Pressure as a control on the lattice parameter a of NaYBi6 (P4/mmm)

Using PET-OMAD-S in UPET, we searched for the pressure giving a lattice parameter a of 4.832 Å for NaYBi6 (P4/mmm), to within 0.008 Å. The available runs covered 0, 1.5, 3, 4.5 and 6 GPa and no other settings.

Starting at 6 GPa, we obtained 4.717 Å. So far the value had been too low. As pressure usually shortens the lattice parameters, the search continued at 3 GPa, where the result was 4.791 Å.

A linear estimate from the last two runs put the target near 1.3 GPa, so we ran at 1.5 GPa, the closest setting available. It gave 4.835 Å. It was within the tolerance, so the search stopped there.